**Locating a crystal with a specified longitudinal speed of sound among crystals that contain silicon**

This search aimed to find, among 12 crystals that contain silicon, one whose longitudinal speed of sound came within 0.200 km/s of 7.711 km/s. Each candidate was calculated in turn with PET-OMAD-S using UPET 0.3.1.

The following table lists the known mean atomic mass of each candidate.

```
candidate    structure  mean atomic mass (u)
Si3SnC4            R3m                 31.38
Pd2SiGe         Pmn2_1                 78.39
Ti10SiGe5         Amm2                 54.37
ZrSiO4          I4_1/a                 30.55
BaSi2           P4_332                 64.50
Si2Ge3Pb        Pmn2_1                 80.21
HfCo2Si2        I4/mmm                 70.51
HfNb2Si6          C222                 59.20
ZrTiV2Si8         C222                 38.80
Zr3WSi2           Fmm2                 85.61
Si4Ge3Pb2C3       P3m1                 65.06
TiNbSi4           F222                 42.19
```

In selecting candidates, I relied on the trend found earlier for crystals that contain silicon: those with a higher mean atomic mass mostly showed a lower longitudinal speed of sound.

1. The first candidate was ZrSiO4, whose longitudinal speed of sound came out as 8.530 km/s.
2. This was too high, so a crystal with a higher mean atomic mass was tried next: ZrTiV2Si8, with a mean atomic mass of 38.80 u. It gave 7.893 km/s.

This was the crystal that had been sought, and the search ended there.